### Search over biaxial strain in the (0001) plane for a target maximum zone-centre phonon frequency without LO shift of GaInSb2 (P3m1)

The aim is a maximum zone-centre phonon frequency without LO shift of 207.88 cm⁻¹ for GaInSb2 (P3m1), within 0.60 cm⁻¹, and the biaxial strain in the (0001) plane needed for it is determined by calculation (PET-OMat-S+D3(BJ), UPET). Runs are possible at -1, 0, +1 and +2 % and at no other settings.

A first run was made at +2 %, giving 195.73 cm⁻¹. Since the first run, at an extreme setting, gave a value that was too low, the settings on one side only are left. The next run is made with 0 %, giving 200.07 cm⁻¹. The direction of the last step was correct, but it did not go far enough. At -1 %, further on, 207.99 cm⁻¹ was obtained. The result lies within the tolerance of the target, and no further runs are made. In total, three runs were required.